Determination of the biaxial strain in the (0001) plane required for a given mean nearest-neighbour distance of Ge3Sn (P-3m1)

Calculations with PET-OMat-S, carried out in UPET 0.3.1, are used to find the biaxial strain in the (0001) plane at which Ge3Sn (P-3m1) has a mean nearest-neighbour distance of 2.5520 Å, to within 0.0009 Å. At settings other than -1.6, -0.8, 0, +0.8 and +1.6 %, no runs could be done.

The first run, at 0 %, gives 2.5422 Å.

It is known that stretching a crystal usually moves its atoms apart. With the current value too low, the search therefore moves to +1.6 %, where the result is 2.5517 Å.

This lies within the tolerance, and the search ends after two runs.